We look for the biaxial strain in the (010) plane at which MgTa2SnO8 (Amm2) has a minimum direct gap of 2.326 eV, within 0.010 eV. The runs use PBE in GPAW 26.7.0. Admissible settings: -1, -0.5, 0, +0.5 and +1 %. No intermediate values can be computed.

The search begins at 0 %, where the value is 2.378 eV. Too high. To find the direction, a second run follows at -0.5 %, with the result 2.328 eV. The tolerance is met, so no further run is needed.